We look for a crystal with a mean nearest-neighbour distance of 2.62 Å, within 0.02 Å, among 12 crystals of space group C2/m that contain molybdenum. Candidates are calculated one at a time with r2SCAN, using the unnamed code.

The known mean atomic mass of all candidates is listed below.

```
candidate  mean atomic mass (u)
NbMo3N4                   54.60
WMo                      139.90
HfMo2N3                   68.74
WMoSi4                    65.36
NbW2Mo3                  124.74
TaV2MoC4                  53.35
MoP2                      52.63
Al8Mo3                    45.79
W6Mo                     171.28
Ag2Mo3                   100.72
TiNbMo2                   83.17
NbW4Mo                   154.04
```

Among crystals of space group C2/m that contain molybdenum, a higher mean atomic mass has mostly gone together with a larger mean nearest-neighbour distance in earlier results, and the search uses this to choose the next candidate.

We start with HfMo2N3, which gives 2.19 Å. That is too low. A candidate with a higher mean atomic mass is needed, so NbW4Mo (154.04 u) comes next and gives 2.75 Å. A straight line through the last two results puts the target at a mean atomic mass of about 134.24 u. Of the candidates left, WMo comes nearest, at 139.90 u, and it gives 2.73 Å. This is too high, so the next candidate has a lower mean atomic mass: NbW2Mo3, whose mean atomic mass is 124.74 u. It gives 2.73 Å. Since the value is too high, the next choice is Ag2Mo3, with a lower mean atomic mass of 100.72 u. The result is 2.62 Å. This is the crystal the search was looking for.